We seek the pressure at which the mean nearest-neighbour distance of CdS (wurtzite) reaches 2.502 Å within 0.002 Å, using calculations with PBEsol in VASP. Runs exist for 0, 1, 2, 3 and 4 GPa and for no other setting.

A first run at 0 GPa gives 2.527 Å. As pressure usually brings the atoms closer together and the result so far is too high, the search moves to 2 GPa, giving 2.501 Å.

At 2 GPa, the result of 2.501 Å meets the target. The search took two runs. Exactly 2.502 Å corresponds, by interpolation between runs, to about 1.92 GPa.